Question: at which biaxial strain in the (010) plane does the density of Co2Ir (Immm) reach 14.14 g/cm³, within 0.04 g/cm³? Answered by calculations with PBE in VASP. The calculations can be done at 0, +1.5, +3 and +4.5 % and at no other settings.

Initial setting 0 %. Result: 14.28 g/cm³. The value is too high. Stretching a crystal usually lowers its density, so the search moves to +3 %, which gives 13.87 g/cm³. A straight line through the last two runs reaches the target at about +1.0 %. Nearest available setting +1.5 %: 14.06 g/cm³. 0 % and +1.5 % are adjacent settings. The target 14.14 g/cm³ lies between their results, but neither is within tolerance. Closest: +1.5 %, with 14.06 g/cm³. Linear interpolation between the two reaches the target at about +1.0 %.